At which share of In replaced by Sc does the Poisson's ratio of InN (rock salt) reach 0.196, within 0.006? This is answered here by calculations with MS2 in VASP 6.6.1. For reference, the available settings are 0, 25, 50, 75 and 100 %, and no others.

We begin at 25 %, which gives 0.254. That lies too high. To see how the value responds, a second run follows at 75 %, giving 0.214. A linear estimate from the last two runs puts the target near 97 %. The closest setting that can be used is 100 %, and it gives 0.183. Between 75 % and 100 %, two adjacent settings, the result passes the target of 0.196 without landing within the tolerance. The nearer one is 100 %, which gives 0.183. A linear estimate places the target at about 90 %.

For reference, the runs above are collected below in the order they were made.

| share replaced (%) | Poisson's ratio |
|---|---|
| 25 | 0.254 |
| 75 | 0.214 |
| 100 | 0.183 |